This section finds the biaxial strain in the (001) plane that gives TiSiO4 (Cmmm) a density of 4.25 g/cm³, within 0.01 g/cm³. All runs used PET-MAD-S 1.6+D3(BJ) as implemented in UPET 0.3.1. Only -1.5, -0.75, 0, +0.75 and +1.5 % are available as settings for the runs.

Starting at +1.5 %, we obtain 4.21 g/cm³. It is known that stretching a crystal usually lowers its density. The result so far was too low, so the next setting was 0 %. This gave 4.30 g/cm³. A straight line through the last two runs points to about +0.83 %. The run at +0.75 %, the nearest setting, gives 4.26 g/cm³. The search stops here, since the result matches 4.25 g/cm³ within the tolerance.